Finding the biaxial strain in the (001) plane that gives NbPb2SbO6 (Amm2) the wanted band gap

Using PBE in CP2K 2026.2, we looked for the biaxial strain in the (001) plane at which the band gap of NbPb2SbO6 (Amm2) comes to 1.840 eV, allowing a deviation of 0.006 eV. The geometries used here come from earlier relaxations with PBEsol. Calculations are available only at 0, +0.8, +1.6 and +2.4 %, so the answer is limited to these settings.

Starting at 0 %, we obtain 1.880 eV. With the first run at an extreme setting giving too high a value, there was only one way to go, and +1.6 % was run next, giving 1.790 eV. From a straight line through the two latest points, the target should lie at about +0.71 %. The closest setting, +0.8 %, gives 1.836 eV. The result falls within the tolerance, so no further runs are needed. In total the search took three runs.

A complete list of these runs, in the order in which they were made, is given in the table that follows.

```
strain (%)	band gap (eV)
0	1.880
1.6	1.790
0.8	1.836
```